Here it is shown how the pressure can be found at which the density of CdPbSeS (P-6m2) equals 6.1 g/cm³ to within 0.1 g/cm³. Each run is a calculation with LDA in VASP. It should be kept in mind that runs are possible at 0, 1.5, 3 and 6 GPa and at no other settings.

First, the calculation is run at 0 GPa, giving 5.8 g/cm³.

A value that is too low has been obtained. As pressure raises the density, the next run is made at 3 GPa. This run yields 6.3 g/cm³.

By a linear estimate through the last two points, about 1.8 GPa would be needed. The run is therefore made at 1.5 GPa, the nearest available setting, and gives 6.1 g/cm³.

The required accuracy has been reached, and the search is finished with three runs.